**Finding a crystal with a given formation energy among crystals that contain lanthanum**

For 12 crystals that contain lanthanum, the aim was to find one with a formation energy of -1.12 eV/atom, within 0.10 eV/atom. The formation energy was obtained one candidate at a time, with r2SCAN in the unnamed plane-wave code. The volume per atom of each candidate is known from earlier calculations and is listed below.

| candidate | volume per atom (Å³) |
|---|---|
| SrLa4PbO8 (Amm2) | 17.68 |
| La2Al3BiO9 (P-3m1) | 10.78 |
| LaBiO4 (C2/c) | 14.86 |
| Ba2LaTaO6 (R-3) | 16.20 |
| LaPt2 (cubic Laves) | 19.95 |
| CaLaMg4 (F-43m) | 28.29 |
| LaHS (P4/nmm) | 18.25 |
| La3Pb7 (Cmmm) | 30.85 |
| La2Sc2Ga2InN7 (Imm2) | 13.13 |
| LaAl2GaO6 (R3) | 10.41 |
| LaAlSi2 (P-3m1) | 21.73 |
| SrLaPd4Ge4 (P4/mmm) | 19.68 |

The candidates were chosen with the help of earlier results for crystals that contain lanthanum, in which a larger volume per atom mostly goes together with a higher formation energy.

The search was started with SrLa4PbO8, which gave -3.12 eV/atom. To bring the result up, CaLaMg4 was taken next, as its volume per atom of 28.29 Å³ is larger. It gave -0.14 eV/atom. The result exceeded the target, and LaAlSi2, whose volume per atom was 21.73 Å³, was chosen for its smaller volume per atom. It gave -0.56 eV/atom. To bring the result down, LaHS was taken next, as its volume per atom of 18.25 Å³ is smaller. It gave -1.81 eV/atom. A straight line through the last two results puts the target at a volume per atom of about 20.17 Å³. Of the candidates left, LaPt2 comes nearest (19.95 Å³), and it gave -1.16 eV/atom. The tolerance is met, so this is the crystal that was being looked for.